## The band gap of Sc2GeTe3Se (Imm2) as a function of biaxial strain in the (001) plane

This exercise finds the biaxial strain in the (001) plane giving Sc2GeTe3Se (Imm2) a band gap of 0.33 eV, within 0.01 eV. All runs are PBE calculations in GPAW with local orbitals. The calculations can be set up for the following settings and no others: -3.6, -2.4, -1.2 and 0 %.

At 0 %, the first calculation yields 0.41 eV. The first result, taken at an end of the range, was too high. This leaves only one direction open. Running with -2.4 % gives 0.26 eV. From the last two runs, a linear estimate gives roughly -1.3 %. The nearest setting is -1.2 %, with a result of 0.33 eV. The value is close enough to the target, so the search ends after three runs.

The table gives each of these runs in the order in which they were carried out.

| strain (%) | band gap (eV) |
|---|---|
| 0 | 0.41 |
| -2.4 | 0.26 |
| -1.2 | 0.33 |